# Search over share of Cu replaced by Au for a given lattice parameter a of CuSn (NiAs type)

For CuSn (NiAs type), we look for the share of Cu replaced by Au at which the lattice parameter a equals 4.15 Å within a tolerance of 0.01 Å. The answer is found by running PET-MAD-S 1.6 calculations in UPET 0.3.1 at several settings. Calculations in this data set can be run only at 0, 25, 50, 75 and 100 %, and no intermediate settings are available.

The search begins at 25 %, where the result is 4.21 Å. Being too high, this first value calls for a second run to find the direction. At 50 % the result is 4.26 Å. The last step went the wrong way, so the next run is made on the other side, at 0 %, and gives 4.16 Å. This meets the target of 4.15 Å within the tolerance, and the search stopped after three runs in total.